## Biaxial strain in the (001) plane required for a chosen density in GaInAsP (Pmm2)

The aim is to find the biaxial strain in the (001) plane at which GaInAsP (Pmm2) has a density of 4.787 g/cm³ to within 0.005 g/cm³, using PET-OMat-S in UPET. We can carry out calculations at -1, -0.5, 0, +0.5 and +1 %, and at no other settings.

At 0 % the result is 4.810 g/cm³. Stretching a crystal usually lowers its density, as is well established. With the value too high, the search moves to +0.5 % and obtains 4.786 g/cm³.

That is within the tolerance of the target, so the search stops here. An interpolation puts exactly 4.787 g/cm³ at about +0.479 %.